Finding the biaxial strain in the (001) plane that gives AgW3 (P2/m) a chosen mean nearest-neighbour distance

At which biaxial strain in the (001) plane does the mean nearest-neighbour distance of AgW3 (P2/m) reach 2.7013 Å, within 0.0010 Å? Calculations with PBE in VASP answer this. Only a discrete set of settings can be examined here, namely -0.5, 0, +0.5 and +1 %.

At +0.5 %, the starting point, the result is 2.7115 Å. The value so far is too high. Since stretching a crystal usually moves its atoms apart, the next setting lies on the side that corrects this, and it is -0.5 %. It gives 2.6873 Å. A straight line through the last two runs reaches the target at about +0.08 %. The nearest setting available is 0 %, which gives 2.7007 Å. The result meets the target of 2.7013 Å within the tolerance, which ends the search after three runs.